Determination of the pressure at which Sb (bcc) attains a target volume per atom

For Sb (bcc), the pressure giving a volume per atom of 24.8 Å³, with a tolerance of 0.1 Å³, was searched for. The calculations were carried out at the HSE06 level using VASP. No runs can be carried out except at 0, 1, 2 and 4 GPa.

The starting point was 0 GPa, for which 26.1 Å³ was found.

A value that is too high has been obtained up to this point. Since pressure lowers the volume per atom, the setting 1 GPa is selected next, and the result is 25.7 Å³.

The last two results, joined by a straight line, place the target at about 3.2 GPa. At 4 GPa, the nearest setting available, 24.8 Å³ was obtained.

This lies within the tolerance, and the search is ended.

A record of the runs, in the order in which they were made, is given below.

```
pressure (GPa)  volume per atom (Å³)
0                               26.1
1                               25.7
4                               24.8
```